The aim was to identify, among 12 crystals that contain gallium, a crystal whose minimum direct gap is 4.41 eV to within 0.10 eV, with each candidate calculated in turn by HSE06 in VASP. Prior to these calculations, all structures were relaxed with PBE.

The following table lists the mean atomic mass, already known, for each of the candidates.

```
candidate,structure,mean atomic mass (u)
Al3GaAsP3,Pmm2,40
GaCuPCl,R3m,50
Sc2Ga3InN6,P3m1,41
Ga3SbP2,P3m1,65
ScAl2GaN4,Cm,28
ScGa2InO6,Cm,40
YSc6GaN8,Pmm2,34
Al4GaP5,R3m,33
GaIn5P6,Pm,69
ScGaN2,R-3m,36
Ga2Cu2Se3S,C2,67
Sc3GaN4,Pmm2,33
```

The choice among the candidates is guided by earlier results for crystals that contain gallium, in which a higher mean atomic mass mostly came with a smaller minimum direct gap.

The search starts with ScGaN2, which yields a minimum direct gap of 4.02 eV. As the result is too low, Al4GaP5 was taken next because of its lower mean atomic mass, 33 u, and it gives 3.01 eV. The result for Al4GaP5 runs counter to the rule of thumb and lies further from the target, so the mean atomic mass does not settle the matter by itself. Being too low, this led us to a candidate with a lower mean atomic mass, namely ScAl2GaN4 (28 u), for which the calculation gives 4.39 eV. As this value agrees with 4.41 eV within the tolerance, this is the crystal sought, and the search ends here.